Among 13 crystals of three elements, I looked for one with a band gap of 1.10 eV to within 0.20 eV. The calculations were done with mBJ in VASP 6.6.1, one candidate at a time. Before these calculations, the structures had been relaxed with r2SCAN.

We already know the mean atomic mass of all the candidates. They are listed here:

| candidate | mean atomic mass (u) |
|---|---|
| MgSc2S4 (spinel) | 34.64 |
| Al4SbP3 (R3m) | 40.33 |
| LuTaO4 (P2/c) | 69.99 |
| GaTlSe2 (I4/mcm) | 108.01 |
| Cd5Te4Se (R3m) | 115.14 |
| Zn2SiO4 (I-42d) | 31.83 |
| SiSn3O8 (R-3) | 42.68 |
| LiNbO3 (R-3c) | 29.57 |
| TaIrGe (half-Heusler) | 148.60 |
| MnCdSe2 (Cm) | 81.32 |
| GeSn3Se4 (Imma) | 93.08 |
| Al4As3P (R3m) | 45.46 |
| In2HgSe4 (I-4) | 106.59 |

What helps here is that, for crystals of three elements, earlier results show a higher mean atomic mass mostly going with a smaller band gap. I picked candidates on that basis. Starting with MnCdSe2, the result was 2.13 eV. Too high, so the search moved to a higher mean atomic mass. The next candidate, GaTlSe2 with 108.01 u, gave 1.15 eV. That matches the target of 1.10 eV within the tolerance, so this is the crystal I was looking for. It took two runs to find it.